Controlling the mean nearest-neighbour distance of Hf2TiS6 (single layer) with the biaxial strain in its plane

The question here is at which biaxial strain in its plane the mean nearest-neighbour distance of Hf2TiS6 (single layer) comes to 2.522 Å, to within 0.001 Å. Calculations with vdW-DF in SIESTA 5.4.2 are used to find it. For this question, results are available only for -0.5, 0, +0.5 and +1 %.

A first run at 0 % gives a value of 2.518 Å. We know that stretching a crystal usually moves its atoms apart. With the current value too low, this points to +0.5 % as the next setting, and the run there gives 2.522 Å. That lies close enough to the target of 2.522 Å, and the search is complete after two runs.